Search over 14 crystals that contain tin for a minimum direct gap of 3.67 eV, to within 0.10 eV. Calculations: LDA in GPAW, one crystal at a time. Structures were relaxed beforehand with rev-vdW-DF2. Known mean atomic mass for all candidates:

```
candidate    structure  mean atomic mass (u)
Sn2Pb2Se3S          Pm                   115
SnPbCl4           C2/m                    78
SnS               Pnma                    75
GeSnO2          Cmc2_1                    56
Ge3SnS4             Pm                    58
CdSnI3Br            Cm                   115
SnPb3O4           I4mm                   101
SnO             Pmn2_1                    67
ZnSn2F6           Immm                    46
Pt2Sn2SeS7        P3m1                    78
SnF2        P2_12_12_1                    52
PbSnS2          Pmn2_1                    98
SnPbF4          P4/nmm                    67
SnPb7Se6S2          Pm                   132
```

Earlier results for crystals that contain tin show that those with a higher mean atomic mass mostly have a smaller minimum direct gap. Used this to choose the next candidate.

Began with SnPbCl4 and got 2.55 eV. The value is too low, so the next pick has a lower mean atomic mass. SnF2, with 52 u, gives 3.69 eV. Match found: this is the crystal that was looked for. Search closed.